This workflow looks for the share of Ti replaced by Zr that brings the lattice parameter a of TiB2 (P6/mmm) to 3.062 Å, with a tolerance of 0.010 Å. The calculations use PBE in ABINIT 10.8.3. Only the settings 0, 33.3, 66.7 and 100 % can be computed.

The starting point is 0 %, and the result there is 3.032 Å. Because the first run was made at an extreme setting and came out too low, every remaining choice lies on one side of it. The workflow therefore moves to 66.7 %, and this run returns 3.127 Å. A straight line through the last two runs reaches the target at about 21 %. The nearest available setting is 33.3 %, which gives 3.082 Å. The search ends without a setting inside the tolerance. Between 0 % and 33.3 %, two adjacent settings, the result passes through 3.062 Å, yet neither run is close enough. The nearer one is 33.3 %, giving 3.082 Å, and a linear estimate puts the target at roughly 20 %.